Finding a crystal with a given minimum direct gap among crystals of space group Pm that contain sulfur

We search 15 crystals of space group Pm that contain sulfur for a crystal whose minimum direct gap is 0.4 eV to within 0.1 eV. Each candidate is calculated separately with r2SCAN, using GPAW. Each candidate is listed with its mean atomic mass, which is known beforehand.

| candidate | mean atomic mass (u) |
|---|---|
| KAuH2S2 | 50.37 |
| Hg2Pb6Se5S3 | 133.46 |
| Mg3Zn2CdS6 | 42.37 |
| Pb4Te2SeS | 149.38 |
| Zn2Pb2Se3S | 101.77 |
| Sn4Te2SeS | 105.13 |
| Zn6TeSe3S2 | 68.41 |
| ZnHg3SeS3 | 105.29 |
| Mg2BeCd2HgS6 | 56.28 |
| Zn3Cd3Te4S2 | 92.32 |
| NaAgH2S2 | 32.83 |
| Zn2Cd2Se3S | 78.07 |
| MgHg3S4 | 94.29 |
| Zn4SeS3 | 54.58 |
| ZnCd3SeS3 | 72.22 |

Earlier results for crystals of space group Pm that contain sulfur show that those with a higher mean atomic mass mostly have a smaller minimum direct gap, and we use this to guide the choice. The search begins with Zn6TeSe3S2, for which the minimum direct gap is 1.5 eV. The result is too high. Going to a higher mean atomic mass leads us to ZnHg3SeS3 (mean atomic mass 105.29 u), with a result of 0.3 eV. This crystal meets the target within the tolerance, and no further candidates need to be checked.